At what share of S replaced by Te does TaWS4 (single layer) have a mean nearest-neighbour distance of 2.5929 Å, within 0.0200 Å? r2SCAN runs in VASP are used to find out. At 0, 25, 50, 75 and 100 % a run is possible, and at no other setting.

A first calculation at 50 % returns 2.5275 Å. The value falls short of the target. To find the direction, a second run is made at 25 %. Result: 2.4746 Å. From the last two runs, a linear estimate gives roughly 81 %. 75 % is the nearest setting on offer, and it yields 2.5930 Å. With 2.5930 Å, the run at 75 % meets the target. This took three runs in all.

Every run mentioned so far is collected in the following table, first to last.

```
share replaced (%)  mean nearest-neighbour distance (Å)
50                                               2.5275
25                                               2.4746
75                                               2.5930
```